Among 11 crystals that contain cadmium, one with a minimum direct gap of 6.7 eV, within 0.1 eV, was sought. Candidates were calculated one after another with HSEsol in VASP. The calculations used structures relaxed beforehand with PBEsol.

Known values of the mean atomic mass for the candidates were as follows.

| candidate | mean atomic mass (u) |
|---|---|
| ZnCdHgTe3 (P3m1) | 127 |
| Zn3CdSeS3 (P3m1) | 60 |
| CdPdP4 (Pc) | 57 |
| Tl2CdTe4 (I-4) | 147 |
| HgCdTe2 (P3m1) | 142 |
| MgCd2SeS2 (P3m1) | 65 |
| ZnCdSe2 (P3m1) | 84 |
| Cd4TeSe2S (Pm) | 96 |
| Cd2HgTe3 (P3m1) | 135 |
| CaCdAsCl (P-6m2) | 66 |
| SrCdF4 (R-3m) | 46 |

The choice of candidates followed a trend seen in earlier results for crystals that contain cadmium: where the mean atomic mass was higher, the minimum direct gap was mostly smaller.

The first candidate was Zn3CdSeS3, with a calculated minimum direct gap of 2.5 eV. The result lay below the target. The next candidate, SrCdF4, had a lower mean atomic mass (46 u) and gave 6.7 eV. The match was found here, after two runs.